# Crystals of space group Fm-3m: picking a crystal by its minimum direct gap

Which of 10 crystals of space group Fm-3m has a minimum direct gap of 3.055 eV, within 0.100 eV? You calculate the minimum direct gap for one candidate at a time with AM05 in Quantum ESPRESSO 7.5. The structures come from an earlier relaxation with r2SCAN, not with the method used here.

Here is the known mean atomic mass of each candidate.

\begin{tabular}{lr}
\hline
candidate & mean atomic mass (u) \\
\hline
Na3YF6 & 27.2 \\
KYSn2O6 & 46.1 \\
Na3ScF6 & 22.8 \\
La2ScAlO6 & 44.6 \\
Na3TlF6 & 38.7 \\
Ca2ZrHfO6 & 44.6 \\
ZrHfPb2O6 & 78.0 \\
BaSrHf2O6 & 67.8 \\
La2ScInO6 & 53.4 \\
La2ScGaO6 & 48.8 \\
\hline
\end{tabular}

Earlier results for crystals of space group Fm-3m show that a higher mean atomic mass mostly goes with a smaller minimum direct gap. We use this to choose the next candidate.

1. For KYSn2O6, the first candidate, you obtain 1.544 eV.
2. Since the value falls short of the target, Na3YF6 comes next, with a lower mean atomic mass of 27.2 u. It gives 5.439 eV.
3. The last two points suggest, on a straight line, a mean atomic mass of roughly 38.8 u. Among the remaining crystals Na3TlF6 is closest, at 38.7 u. Its result is 3.531 eV.
4. That is too high, so the next candidate has a higher mean atomic mass: La2ScAlO6, with 44.6 u. It gives 3.122 eV.

The value is close enough to 3.055 eV, so this crystal is the answer.